For SiGe (P3m1), we need the pressure at which its lattice parameter c comes to 9.69 Å within 0.01 Å. We find it with LAK runs in VASP. Only the settings 0, 1, 2 and 3 GPa are available for runs.

We start at 0 GPa and obtain 9.73 Å. It is known that pressure usually shortens the lattice parameters. As the current value is too high, the search moves to 1 GPa and obtains 9.69 Å. Since this falls within the tolerance, no further run is needed.